### Finding a target bulk modulus among crystals of three elements

The goal is to find, among 11 crystals of three elements, one with a bulk modulus of 277 GPa ± 3 GPa. Each candidate is calculated with r2SCAN+D3(BJ) in the unnamed plane-wave code. For each candidate, the formation energy is already known from previous calculations:

```
candidate  structure  formation energy (eV/atom)
ScSiSe3        P-31m                     −1.2266
Bi2Te2Se          Cm                     −0.2992
TiSiO4          Cmmm                     −3.0765
NbMoS4         P-6m2                     −1.1547
Zn3TeS2        I-4m2                     −0.8090
ZrTeSe         P-3m1                     −1.3114
Ga2TeSe        P-6m2                     −0.5192
ThSe2S            Pm                     −1.6691
Th2Se3S3          Pm                     −1.7038
NaNbO3           R-3                     −2.7571
Al2TeSe          R3m                     −0.5880
```

Earlier results for crystals of three elements show that those with a higher formation energy mostly have a lower bulk modulus. This guides the choice of the next candidate.

We start with Th2Se3S3. Its bulk modulus comes out as 32 GPa. Since the value is too low, we choose TiSiO4, whose formation energy is lower at −3.0765 eV/atom. The result is 275 GPa. It is the crystal that was looked for, found after two runs.